The question is which of 15 crystals of four elements has a formation energy of −1.5877 eV/atom, within 0.1000 eV/atom. We calculate the formation energy for one candidate at a time, with MACE-MPA-0 in MACE 0.3.16.

The table below lists the mean nearest-neighbour distance of each candidate, known from earlier calculations.

```
candidate,mean nearest-neighbour distance (Å)
AlGaCu2S4 (I-4),2.30
Ba3CaP2O (P4/mmm),2.72
Ca8Bi3AsO2 (Amm2),2.69
Zr4Ti2NbN7 (R-3m),2.23
Sr2ScRuO6 (R-3),2.11
Zr3HfW2N6 (P-3m1),2.24
CdSnTeSe (R3m),2.99
SrCaTi2O6 (R3),1.99
NiPdIr2Ge4 (Pm),2.46
Sr2NbRuO6 (P4/mcc),2.14
Ba2ZrSnO6 (Fm-3m),2.28
CaMg2Hg3O6 (C2/m),2.06
Sc3Al2InN6 (Cm),2.16
Ce2TiAlO6 (P4/mmm),2.06
Ti12In2TlSn (P-6m2),2.91
```

For crystals of four elements, earlier results indicate that the formation energy is mostly higher when the mean nearest-neighbour distance is larger. The next candidate is chosen with this in mind. We start with Zr3HfW2N6 and obtain a formation energy of −0.9377 eV/atom. The value exceeds the target. A candidate with a smaller mean nearest-neighbour distance is CaMg2Hg3O6 (2.06 Å), and its result is −1.7115 eV/atom. Joining the two latest results by a straight line, we expect the target near a mean nearest-neighbour distance of 2.09 Å. We take Sr2ScRuO6, whose mean nearest-neighbour distance of 2.11 Å is nearest, and obtain −2.6222 eV/atom. Against expectation, the value for Sr2ScRuO6 moved away from the target. We keep in mind that the mean nearest-neighbour distance is only a rough guide and carry on. We are below the target and go to a larger mean nearest-neighbour distance: the calculation for Zr4Ti2NbN7, with a mean nearest-neighbour distance of 2.23 Å, yields −1.6169 eV/atom. The search is complete: this is the crystal we were after, found after four runs.